The task is to find the share of Os replaced by Ru at which Al2Os (I4/mmm) has a longitudinal speed of sound of 6.660 km/s, to within 0.060 km/s. The longitudinal speed of sound is calculated with PET-OMAD-S in UPET 0.3.1. We are restricted to runs at 0, 25, 50, 75 and 100 %.

We start at 0 %. The result is 5.926 km/s. Next comes 50 %, which gives 6.341 km/s. It is chosen because the first run, made at the extreme setting, gave a value that was too low, so only settings on the opposite side are left to try.

The linear estimate from the last two runs is about 88 %. The closest setting we can use is 100 %, and there the result is 7.046 km/s. From a straight line through the two latest points, the target should be near 73 %. At 75 %, the nearest possible setting, we get 6.674 km/s. Since this value lies within the tolerance, no further run is needed.